# Selecting from crystals that contain aluminium by their effective hole masses

Calculations with PBE, carried out in CP2K for one candidate after another, are used to find which of 9 crystals that contain aluminium has an effective hole mass of 0.319 mₑ within 0.060 mₑ. For the structures themselves, a prior relaxation with r2SCAN was used.

The table that follows lists the minimum direct gap of each candidate, taken from earlier calculations.

\begin{tabular}{lrr}
\hline
candidate & structure & minimum direct gap (eV) \\
\hline
Al2GaAs3 & Imm2 & 1.41 \\
LaSc5Al2O12 & Cm & 3.97 \\
LaLuAl2O6 & P-3m1 & 3.76 \\
Al2GaP3 & Imm2 & 1.93 \\
LaLuAl2O6 & I-42m & 3.78 \\
Al4GaAs5 & Cm & 1.69 \\
Al2AsP & P3m1 & 1.90 \\
Al2GaSb3 & Imm2 & 0.90 \\
LuScAl2O6 & I-42m & 3.01 \\
\hline
\end{tabular}

Earlier results for crystals that contain aluminium show that those with a larger minimum direct gap mostly have a larger effective hole mass. This trend guides the choice of candidates.

The search starts with Al4GaAs5. Its effective hole mass is 0.211 mₑ. With the last value too low, Al2AsP is taken next, as its minimum direct gap (1.90 eV) is larger. The calculation yields 0.356 mₑ. Here the target of 0.319 mₑ is met, and the crystal in question has been found after two runs.